**Finding the pressure that sets the minimum direct gap of AlP (wurtzite)**

This search determines the pressure that brings the minimum direct gap of AlP (wurtzite) to 2.922 eV (tolerance 0.008 eV). Each run is an r2SCAN calculation in Quantum ESPRESSO 7.5. Crystal structures were taken from earlier PBEsol relaxations. Runs are available only at 0, 1, 2, 3 and 4 GPa.

The search starts at 0 GPa, where the value is 2.883 eV. The starting run, at the edge of the range, returned a value below the target. This leaves settings on a single side. The run with 2 GPa follows and yields 2.963 eV. A straight line through the last two runs reaches the target at about 1.0 GPa. The nearest available setting, 1 GPa, gives 2.924 eV. This is within the tolerance, and the search ends.